**The volume per atom of Ti4WC5 (R-3m) as a function of strain along [0001] under uniaxial stress**

The target is a volume per atom of 9.912 Å³ for Ti4WC5 (R-3m), within 0.008 Å³. We calculate with PBEsol in VASP to locate the strain along [0001] under uniaxial stress that gives it. Runs are available at -1, 0, +1 and +2 % and at no other setting.

Our first run uses 0 % and returns 9.963 Å³. It is known that stretching a crystal usually gives it more volume. As the present result is too high, the search continues with −1 % and finds 9.910 Å³. That meets the target of 9.912 Å³ within the tolerance, and the search stops after two runs. From an interpolation between the runs, we estimate that −0.96 % gives exactly 9.912 Å³.